# Which of the crystals of three elements has the wanted maximum zone-centre phonon frequency without LO shift

Which of 12 crystals of three elements has a maximum zone-centre phonon frequency without LO shift of 411.8 cm⁻¹, within 10.0 cm⁻¹? The maximum zone-centre phonon frequency without LO shift is calculated for one candidate at a time. The calculations use SevenNet-l3i5 in SevenNet. The volume per atom of every candidate is known from earlier calculations. Here they are.

```
candidate  structure  volume per atom (Å³)
Ru4Si3Ge          Pm                  14.2
MgZn4O5         R-3m                  10.1
NiRu2Si6        Immm                  14.3
SrHfCu10      P6/mmm                  14.8
CuSbS2           R3m                  23.3
FeCo3Si4          R3                  10.9
Li2TiTa         Pmm2                  17.3
CoRu3Si8       Pm-3m                  14.7
GaBiO3          C2/m                  13.8
ScAl3O6           Cm                  10.6
TiNb3S8         C2/m                  20.5
NbAlO4         I-4m2                  11.9
```

Earlier results for crystals of three elements show a trend. Those with a larger volume per atom mostly have a lower maximum zone-centre phonon frequency without LO shift. This guides the choice.

The first calculation is for Li2TiTa. It gives a maximum zone-centre phonon frequency without LO shift of 442.3 cm⁻¹. The result is above the target. A crystal with a larger volume per atom is needed. TiNb3S8 has a volume per atom of 20.5 Å³, and it gives 412.8 cm⁻¹. The value lies within the tolerance. The crystal we wanted has been found.